Among 12 crystals of space group Cmcm, the search is for a crystal with a maximum zone-centre phonon frequency without LO shift of 710.1 cm⁻¹, within 30.0 cm⁻¹, and the candidates are taken one by one and calculated with MACE-MPA-0+D3(BJ) using MACE 0.3.16.

The search can draw on the mean atomic mass, known for every candidate and set out in the table below.

| candidate | mean atomic mass (u) |
|---|---|
| LiAgS | 49.0 |
| CaAgPO4 | 34.7 |
| SrAgPO4 | 41.5 |
| NaSbO3 | 38.5 |
| SiPbO3 | 56.7 |
| CuBiCl2O | 71.9 |
| NbCuSe2O7 | 38.8 |
| Y3NbO7 | 42.9 |
| MgAgPO4 | 32.4 |
| CuBiTeCl2 | 94.2 |
| PbGeO3 | 65.6 |
| NbAuSe2O7 | 50.9 |

Earlier results for crystals of space group Cmcm show that those with a higher mean atomic mass mostly have a lower maximum zone-centre phonon frequency without LO shift, and this trend guides the choice of candidates.

The search begins with PbGeO3, whose maximum zone-centre phonon frequency without LO shift comes out as 610.4 cm⁻¹. Because the value is below the target, NbAuSe2O7 is tried next, since its mean atomic mass of 50.9 u is lower. It returns 827.6 cm⁻¹. A linear estimate based on the last two results suggests a mean atomic mass of about 58.9 u. Of the remaining crystals, SiPbO3 (56.7 u) lies nearest to this, and its result is 713.8 cm⁻¹. This crystal is therefore the one that was sought, and the search ends here.